We calculate the maximum zone-centre phonon frequency without LO shift of 9 crystals that contain cadmium one by one with Stillinger-Weber in LAMMPS until one reaches 341.88 cm⁻¹ within 4.00 cm⁻¹.

The table below collects the bulk modulus of every candidate from earlier calculations.

```
candidate           bulk modulus (GPa)
Zn3Cd3Te5Se (P3m1)                50.6
CdHg2Se2S (Imm2)                  56.0
Zn2Cd3Se2S3 (R3m)                 66.6
Cd2Hg2Te3Se (P3m1)                44.5
Cd4Se3S (P-43m)                   55.3
ZnCd2HgTe4 (P-4m2)                45.0
Cd4Te2SeS (P3m1)                  48.2
ZnCd4Te3Se2 (R3m)                 49.3
Cd4HgSe5 (I-4)                    53.1
```

The choice follows a trend from earlier results for crystals that contain cadmium: where the bulk modulus is higher, the maximum zone-centre phonon frequency without LO shift is mostly higher as well.

The first candidate is Zn3Cd3Te5Se, and its maximum zone-centre phonon frequency without LO shift comes out as 287.55 cm⁻¹.

To bring the result up, we take a crystal with a higher bulk modulus, namely CdHg2Se2S at 56.0 GPa. Its result is 351.19 cm⁻¹.

Drawing a straight line through the two latest results, we expect the target at a bulk modulus of about 55.2 GPa. We take Cd4Se3S, at 55.3 GPa the closest left, and obtain 344.41 cm⁻¹.

The result matches the target within the tolerance, which identifies this crystal as the one sought.